The aim is to find which of 14 crystals that contain cobalt has a bulk modulus of 26 GPa, to within 1 GPa. The bulk modulus is calculated for one candidate at a time with rVV10 in the unnamed plane-wave code. The mean nearest-neighbour distance of each candidate is known from earlier calculations and is listed below.

| candidate | structure | mean nearest-neighbour distance (Å) |
|---|---|---|
| Co3IrSi4 | R3 | 2.35 |
| MnCoBr2Cl2 | C2/m | 2.54 |
| CdCoSe2 | P-4m2 | 2.64 |
| ZnCoSe2 | P-4m2 | 2.50 |
| CrCoCuS4 | P222 | 2.19 |
| CoCuSe2 | P-4m2 | 2.42 |
| TiCoCl6 | R3 | 2.38 |
| CrCo2S4 | P-42m | 2.17 |
| Ga2CoS4 | P-3m1 | 2.31 |
| CoCuH4O4 | P-1 | 1.19 |
| Co2CCl2 | P-3m1 | 2.19 |
| CoCl2 | CdI2 type | 2.45 |
| CoCl2 | R-3m | 2.45 |
| CoCl2 | C2/m | 2.45 |

Earlier results for crystals that contain cobalt show that those with a larger mean nearest-neighbour distance mostly have a lower bulk modulus, and this guides the choice of candidates.

First to be calculated is Co3IrSi4, with a bulk modulus of 216 GPa. Since the result is above the target, CdCoSe2 is chosen next for its larger mean nearest-neighbour distance of 2.64 Å. Its result is 26 GPa. This crystal is therefore the one being looked for.